**Biaxial strain in the (110) plane and the strain normal to the plane of AlNi (CsCl type)**

We search for the biaxial strain in the (110) plane that brings the strain normal to the plane of AlNi (CsCl type) to 1.1 % within 0.1 %, using PBE in CP2K 2026.2. We can run calculations only at -1.6, -0.8, +0.8 and +1.6 %.

Starting at -0.8 %, the result is 0.6 %. The current result is too low, and a crystal that is stretched in a plane usually gets thinner across it. The search therefore tries -1.6 % next and obtains 1.1 %. The result lies within the tolerance, which ends the search after two runs.